Finding the strain along [100] under uniaxial stress that gives W4MoN5 (Cm) a chosen volume per atom

We want the strain along [100] under uniaxial stress at which W4MoN5 (Cm) has a volume per atom of 10.089 Å³, within 0.004 Å³. To find it, runs are made with PET-MAD-S 1.6 in UPET. A run may be requested at -1, 0, +1 and +2 %, but not at any other setting.

The first run, at +1 %, gives 10.144 Å³. So far the result is too high. Given that stretching a crystal usually gives it more volume, the setting on the side indicated is -1 %, and it yields 10.090 Å³. That is close enough to the target to count, and the search ends here.